Which of 9 crystals that contain tantalum has a band gap of 2.809 eV, within 0.100 eV? We calculated the band gap with mBJ in VASP, one candidate at a time. The structures entering these calculations had been optimized with r2SCAN.

The known values of the mean atomic mass for the candidates are given in the following table.

| candidate | structure | mean atomic mass (u) |
|---|---|---|
| K3TaO8 | I-42m | 36 |
| TaBiO4 | Cmmm | 76 |
| LaYTaNbO8 | P2 | 52 |
| YTaO4 | P2/c | 56 |
| TaAgN2 | R-3m | 79 |
| Li2TaNbO6 | Fm-3m | 38 |
| Li2TaNbO6 | R3 | 38 |
| Y3Ta2Al3O14 | C2 | 42 |
| Sr2TaAlO6 | P4/mmm | 48 |

For crystals that contain tantalum, earlier results indicate that the band gap is mostly smaller where the mean atomic mass is higher. The search made use of this relation.

1. The calculation for Y3Ta2Al3O14, taken first, gives 4.594 eV.
2. To lower the result, we selected a crystal with a higher mean atomic mass: YTaO4, at 56 u. Its calculation yields 5.255 eV.
3. The outcome for YTaO4 does not follow the rule of thumb, suggesting that the mean atomic mass accounts for only part of the variation. With the value above the target, the search moved to TaAgN2, a crystal with a higher mean atomic mass (79 u), which gives 1.621 eV.
4. Fitting a straight line to the last two points, the target corresponds to a mean atomic mass near 71 u. TaBiO4, at 76 u, is the nearest candidate left and yields 2.833 eV.

This agrees with the target of 2.809 eV within the tolerance, so this crystal is the one sought, identified after four runs.